This search sought the thickness of a film with (110) faces giving Ti (fcc) a mean nearest-neighbour distance of 2.840 Å, within 0.004 Å. All runs used MEAM with LAMMPS 22 Jul 2025. Runs were possible only at 5.7, 11.5, 17.2 and 22.9 Å.

At 22.9 Å, the first run gave 2.879 Å.

Since the opening run sat at the edge of the available settings and came out too high, only one direction was left to search. 11.5 Å followed and returned 2.840 Å. The result fell inside the tolerance, so no further runs were made. The search took two runs.